Finding the strain along [1-100] under uniaxial stress that gives GeTe (R3m) its wanted uniaxial stress

The task: find the strain along [1-100] under uniaxial stress that gives GeTe (R3m) a uniaxial stress of -0.4 GPa, within 0.1 GPa. We use PBEsol in the unnamed plane-wave code. Only the settings -1, -0.5, +0.5 and +1 % are available for a run, and the search stays within them.

At -1 %, the first calculation yields -0.8 GPa. The current result is too low. Since more stretching needs more tensile stress, the next run moves to -0.5 %, which gives -0.4 GPa. This meets the target of -0.4 GPa within the tolerance, after two runs in total.